For FeNi (P4/mmm), the strain along [100] under uniaxial stress is varied until the volume per atom reaches 11.36 Å³ within 0.01 Å³. Each run is a PBE calculation in VASP. No values are stored for settings other than -0.5, 0, +0.5 and +1 %.

The search opens with a run at 0 %, which gives 11.30 Å³. It is known that stretching a crystal usually gives it more volume. With the current value too low, the next setting is +1 %, and it gives 11.36 Å³. That result is close enough to 11.36 Å³, and the search stops after two runs.